Screening of films that contain niobium for electron affinity

The objective is to find, among 12 films that contain niobium, a crystal whose electron affinity is 3.519 eV within 0.040 eV. Each candidate is calculated separately with PBEsol in GPAW 26.7.0. For each candidate, the band gap is already known from previous calculations and is listed below.

\begin{tabular}{lrrr}
\hline
candidate & crystal structure & film & band gap (eV) \\
\hline
NbSi2BiO8(100) & I-4m2 & 10.2 Å & 1.74 \\
NbVBi2O8(100) & I-4m2 & 7.4 Å & 2.99 \\
NbNO(100) & I4\_1md & 5.9 Å & 1.20 \\
Nb2O5(110) & C2/m & 11.0 Å & 2.43 \\
NbCo2SbS2(100) & Pmn2\_1 & 3.6 Å & 0.22 \\
NbInO4(001) & P2/c & 5.1 Å & 2.66 \\
TaNbAg2O6(11-20) & R-3 & 8.2 Å & 1.66 \\
ScNbO4(100) & Pmn2\_1 & 5.1 Å & 3.16 \\
Nb2SeCO2(100) & P2\_1 & 16.3 Å & 0.63 \\
TaNbO5(010) & P2\_1/m & 3.8 Å & 2.72 \\
NbBiTe4(100) & Pmn2\_1 & 7.6 Å & 0.31 \\
Nb2Te3(010) & C2/m & 3.6 Å & 0.17 \\
\hline
\end{tabular}

For films that contain niobium, earlier results indicate that the electron affinity is mostly smaller where the band gap is larger. This trend is used to select the next candidate.

The first candidate is Nb2O5(110), whose electron affinity comes out as 4.296 eV.

The result lies above the target, so ScNbO4(100) is taken next because of its larger band gap of 3.16 eV. It gives 3.513 eV.

The crystal sought has thus been found after two runs.